For TiO2 (P4_2/mnm), a mean nearest-neighbour distance of 1.9477 Å is wanted, with a tolerance of 0.0010 Å. The shear strain between [100] and [001] is changed from run to run, and the mean nearest-neighbour distance is calculated each time with MACE-MPA-0 in MACE. Calculations can be run only at the following settings: 0, +1.5, +3 and +4.5 %.

At 0 %, the first run gives 1.9600 Å. The search was started at an extreme setting, and the result came out too high. Only one direction is left open. With +1.5 %, the next run yields 1.9548 Å. The next setting is found with a straight line through the last two runs, which meets the target at about +3.5 %. At +3 %, the nearest setting available, a value of 1.9497 Å is obtained. The direction of the last step was correct, but a larger change is needed. The calculation is therefore repeated at +4.5 %, and 1.9448 Å is found. The target of 1.9477 Å lies between the results for the neighbouring settings +3 % and +4.5 %, but neither result is within the tolerance. No setting meets the target. The closest is +3 %, with 1.9497 Å. A straight line between the two results reaches the target at about +3.6 %.